Fe3Co4Pt (Cmmm): finding the strain along [001] under uniaxial stress that gives the wanted density

The task is to find the strain along [001] under uniaxial stress that brings the density of Fe3Co4Pt (Cmmm) to 10.644 g/cm³, within 0.005 g/cm³. Calculations with PBEsol in GPAW answer it. We restrict the search to -2.4, -1.2, 0, +1.2 and +2.4 %, since the setup allows runs at these settings only.

The first run, at 0 %, gives 10.705 g/cm³. The last run leaves the value too high. It is known that stretching a crystal usually lowers its density. Accordingly, the next run takes +1.2 %, giving 10.677 g/cm³. Drawing a straight line through the last two results, we expect the target at about +2.6 %. The closest setting we can use is +2.4 %, which gives 10.646 g/cm³. This lies within the tolerance, and the search closes after three runs.